The search varies the biaxial strain in the (100) plane until the density of Ti2NbN3 (Immm) matches 6.349 g/cm³ within 0.020 g/cm³, using PET-MAD-S 1.6 in UPET. Runs are possible at -2, -1, 0, +1 and +2 % only.

The search begins at 0 %, which yields 6.431 g/cm³. The current value is too high. It is known that stretching a crystal usually lowers its density. This points the search to +2 %, and the run there gives 6.272 g/cm³.

By a linear estimate from the last two runs, the target lies at about +1.0 %. At the nearest setting, +1 %, the result is 6.351 g/cm³. This result is close enough to 6.349 g/cm³, and the search ends after three runs.